Search over biaxial strain in the (0001) plane for a target density in Al3Cu2 (P-3m1)

This search looks for the biaxial strain in the (0001) plane at which Al3Cu2 (P-3m1) has a density of 4.608 g/cm³, within 0.020 g/cm³. Each run uses PBEsol in the unnamed code. Runs are available only at -2, -1, 0, +1 and +2 %.

The first run, at 0 %, gives 4.766 g/cm³.

So far the result is too high. Because stretching a crystal usually lowers its density, the search moved to +1 %. That run gave 4.690 g/cm³.

A straight line through the last two results meets the target near +2.1 %. The run at +2 % gives 4.617 g/cm³.

The target of 4.608 g/cm³ is reached within the tolerance. The search ends here after three runs.